# LaSe (rock salt): locating the pressure that yields a chosen maximum zone-centre phonon frequency without LO shift

The aim is to find the pressure that brings the maximum zone-centre phonon frequency without LO shift of LaSe (rock salt) to 202 cm⁻¹, within a tolerance of 1 cm⁻¹. The calculations are carried out with PBE in GPAW 26.7.0. Calculations could be carried out only at the following settings: 0, 1.5, 3 and 6 GPa.

At 0 GPa, the result was 177 cm⁻¹. Since the first run already sat at the end of the range and fell short of the target, the only settings left to test are on the opposite side. Setting 1.5 GPa was taken next and gave 184 cm⁻¹. A linear estimate from the last two results places the target near 5.4 GPa. The run at 6 GPa, the closest setting available, gave 201 cm⁻¹. This result falls within the accepted tolerance around the target of 202 cm⁻¹. No further setting was tested.